The aim is the strain along [001] under uniaxial stress that brings the mean nearest-neighbour distance of Si4Ge5Sn (Cm) to 2.4644 Å, within 0.0006 Å. Calculations with GFN1-xTB in tblite answer this. Calculations are available only at 0, +1.5, +3 and +4.5 %.

The first run, at +3 %, gives 2.4736 Å.

+1.5 % is chosen next because the value is too high and stretching a crystal usually moves its atoms apart. It gives 2.4699 Å.

A linear estimate from the last two runs puts the target at about -0.7 %. The nearest setting available is 0 %, which gives 2.4648 Å.

This is within tolerance of the target, and the search ends.